Calculations at the PBEsol level in the unnamed code were used to locate the biaxial strain in the (100) plane at which Lu2FeCoC2 (Pmmm) attains a density of 9.999 g/cm³, to within 0.030 g/cm³. Runs can be carried out only at -1.2, 0, +1.2 and +2.4 %, with no intermediate settings.

Starting at 0 %, we obtain 9.788 g/cm³. With the current value too low, the choice of the next setting follows from the fact that stretching a crystal usually lowers its density. Accordingly, −1.2 % is calculated next and yields 9.989 g/cm³. Since this is within the tolerance, the search is complete after two runs.